**Targeting a given lattice parameter a within crystals of space group R-3c that contain selenium**

The question is which of 10 crystals of space group R-3c that contain selenium has a lattice parameter a of 6.79 Å, within 0.03 Å. The lattice parameter a is calculated with PET-MAD-S 1.6 in UPET 0.3.1, one candidate at a time. The table gives the known mean atomic mass of every candidate.

```
candidate	mean atomic mass (u)
SeO3	32
In2Se3	93
ScBSe3	59
YAlSe3	71
TeSe3	91
AlBiSe3	95
LiNbSe3	67
AlGaSe3	67
LaAlSe3	81
Al2Se3	58
```

Earlier results show a trend among crystals of space group R-3c that contain selenium: the mean atomic mass and the lattice parameter a mostly rise together, so a higher mean atomic mass points to a larger lattice parameter a. The candidates are chosen accordingly. The search opens with Al2Se3, at 6.40 Å. The value is too low, which points to a higher mean atomic mass. The next candidate, LiNbSe3 at 67 u, gives 6.81 Å. This crystal is the one sought, which ends the search after two runs.